We search 13 crystals of space group P3m1 for a crystal with an elastic constant C33 of 63 GPa, accepting deviations up to 10 GPa. Each candidate is calculated separately with PBE in the unnamed plane-wave code. Earlier calculations provide the mean nearest-neighbour distance for every candidate, and these values are collected in the table below.

\begin{tabular}{lr}
\hline
candidate & mean nearest-neighbour distance (Å) \\
\hline
MgZnCdTe3 & 2.76 \\
MgSiN2 & 1.79 \\
ScGaN2 & 2.01 \\
Ga2CO & 1.99 \\
Mg6TeSe5 & 2.61 \\
Si4GeC5 & 1.90 \\
ZnBeTeSe & 2.36 \\
GaInAs2N4 & 2.01 \\
Ge11C & 2.37 \\
Y2AlGaN4 & 2.02 \\
CdHgS2 & 2.58 \\
Zn3CdSe2S2 & 2.44 \\
GaBSbAs & 2.34 \\
\hline
\end{tabular}

Since earlier results for crystals of space group P3m1 show a lower elastic constant C33 mostly accompanying a larger mean nearest-neighbour distance, this relation serves as a guide in the search.

The search starts with CdHgS2, whose elastic constant C33 is calculated to be 84 GPa. This is too high, so the next candidate should have a larger mean nearest-neighbour distance. We choose Mg6TeSe5, whose mean nearest-neighbour distance is 2.61 Å, and obtain 65 GPa. Since the value falls inside the tolerance, the search ends here with this crystal as the one sought.